This search concerns NiPtSiGe (Pm). We want its density to come to 10.38 g/cm³, within 0.06 g/cm³, by choosing the pressure. Each setting is calculated with optB88-vdW in VASP. Settings in between cannot be run. The allowed settings are 0, 5, 10 and 15 GPa.

At 10 GPa, the first run gives 10.54 g/cm³. So far the result is too high. Since pressure raises the density, we move to 0 GPa. The result is 9.94 g/cm³. The last two runs give a linear estimate of about 7.3 GPa. The nearest available setting is 5 GPa. There we get 10.26 g/cm³. The settings 5 GPa and 10 GPa are neighbours. The target of 10.38 g/cm³ lies between their results. Neither result is within the tolerance. The closer one is 5 GPa, with 10.26 g/cm³. A straight line between the two results reaches 10.38 g/cm³ at about 7.1 GPa.